I looked for a Debye temperature of 231.2 K, within 10.0 K, among 14 crystals that contain yttrium. Each candidate was calculated in turn, using PET-MAD-S 1.6 in UPET 0.3.1. These are the known mean atomic masses of the candidates:

```
candidate       structure  mean atomic mass (u)
Y2In5N7              R-3m                  60.7
Y2PF3                Cmmm                  44.3
YAg                  Cmcm                  98.4
YPdBi        half-Heusler                 134.8
YIn2N3              P-3m1                  60.1
YCuS2               I-42d                  54.1
LuYCuOs             F-43m                 129.4
Y2ScInN4               Cm                  49.2
YAlIn2N4            I-42m                  50.2
Y2Re4SiGeC2          Amm2                 104.7
Y2ScAlN4             P2/m                  38.2
Y3CdN               Pm-3m                  78.6
NaYF4                R-3m                  31.3
YN              NiAs type                  51.5
```

Earlier results help here. For crystals that contain yttrium, those with a higher mean atomic mass mostly show a lower Debye temperature. So the mean atomic mass guides the search.

The first run was for NaYF4. It gave a Debye temperature of 428.6 K.

That is too high, so I picked a crystal with a higher mean atomic mass: Y3CdN, at 78.6 u. It gave 373.3 K.

The value was too high, so the next candidate needed a higher mean atomic mass. Y2Re4SiGeC2 has 104.7 u. Its result was 343.7 K.

The result was above the target. So I went to a higher mean atomic mass and chose LuYCuOs (129.4 u). That gave 228.4 K.

That matches 231.2 K within the tolerance. This is the one. It took four runs.